## Crystals with the Heusler structure screened for a given minimum optical phonon frequency

The question was which of 11 crystals with the Heusler structure would give a minimum optical phonon frequency of 57 cm⁻¹, with a tolerance of 5 cm⁻¹. Candidates were calculated one after the other with optB88-vdW in VASP 6.6.1. Earlier calculations had given the mean nearest-neighbour distance for every candidate. The values were as follows.

| candidate | mean nearest-neighbour distance (Å) |
|---|---|
| Sr2AuAs | 3.294 |
| TaNbW2 | 2.804 |
| Li2TiAl | 2.676 |
| Al2CoPt | 2.584 |
| Mg2AuAs | 2.905 |
| Ba2AuAs | 3.447 |
| AlRu2Mo | 2.649 |
| LiRh2As | 2.575 |
| TaW2Mo | 2.776 |
| Ca2AuAs | 3.125 |
| TiNbMo2 | 2.767 |

We used a trend seen in earlier results for crystals with the Heusler structure: a larger mean nearest-neighbour distance mostly went with a lower minimum optical phonon frequency.

We started with LiRh2As, which gave 157 cm⁻¹.

The result was above the target, and we moved to a larger mean nearest-neighbour distance with Ca2AuAs (3.125 Å), which gave 72 cm⁻¹.

The last two results, joined by a straight line, suggested a mean nearest-neighbour distance of about 3.222 Å. The next run was therefore for Sr2AuAs, at 3.294 Å, and gave 68 cm⁻¹.

Because the last result was too high, Ba2AuAs, with a larger mean nearest-neighbour distance of 3.447 Å, was calculated next and gave 60 cm⁻¹.

With this result close enough to 57 cm⁻¹, the search among the crystals was complete.